The aim of this search is a band gap of 4.1 eV within 0.2 eV among 13 crystals that contain zinc. The band gap of each candidate was calculated individually with PBE0 in VASP 6.6.1. The crystal structures had been relaxed with LDA before these calculations. I used the already known mean atomic masses of the candidates, collected in the following table.

| candidate | structure | mean atomic mass (u) |
|---|---|---|
| ZnHgS2 | P3m1 | 82.5 |
| Zn2SeS | P3m1 | 60.4 |
| Mg3ZnO4 | P4/mmm | 25.3 |
| HgZnTe2 | R3m | 130.3 |
| ZnCdTe2 | R3m | 108.2 |
| Zn3TeS2 | P3m1 | 64.6 |
| Mg3Zn5O8 | Pm | 33.0 |
| ZnSiP2 | I-42d | 38.9 |
| Mg3ZnO4 | R-3m | 25.3 |
| Mg3ZnO4 | Pm-3m | 25.3 |
| ZnHgSe2 | P3m1 | 106.0 |
| Na2Zn3Te4 | P-43m | 83.6 |
| ZnCdTe2 | P-4m2 | 108.2 |

Earlier results for crystals that contain zinc show that those with a higher mean atomic mass mostly have a smaller band gap. I used this to guide the choice of the next candidate.

1. The band gap of ZnHgSe2, the first candidate, is 1.1 eV.
2. To raise the result, I turned to ZnSiP2, which has a lower mean atomic mass of 38.9 u. Its result is 2.6 eV.
3. The value is below the target. Moving to a lower mean atomic mass, I calculated Mg3ZnO4 (P4/mmm), whose mean atomic mass is 25.3 u, and found 5.4 eV.
4. From a linear estimate based on the last two results, the target corresponds to a mean atomic mass near 31.6 u. The closest remaining candidate is Mg3Zn5O8, with 33.0 u. Its result is 4.1 eV.

That is within the tolerance of the target, and I stopped the search at this crystal.